For HfO2 (P4_2/nmc), the aim is to find the share of Hf replaced by Sn at which the volume per atom comes to 11.173 Å³, within 0.030 Å³, using optB86b-vdW calculations in VASP. Only the settings 0, 25, 50, 75 and 100 % were available for the runs.

With 50 % as the first setting, the result is 11.335 Å³.

This is too high, and a single run does not show which way to go, so a second run is made at 100 %. It gives 11.505 Å³.

The last two runs, joined by a straight line, place the target at about 2 %. At 0 %, the nearest setting to that, the result is 10.988 Å³.

According to a linear estimate from the last two runs, the target lies near 36 %. The closest available setting, 25 %, gives 11.173 Å³.

The tolerance is satisfied at this point, which concludes the search.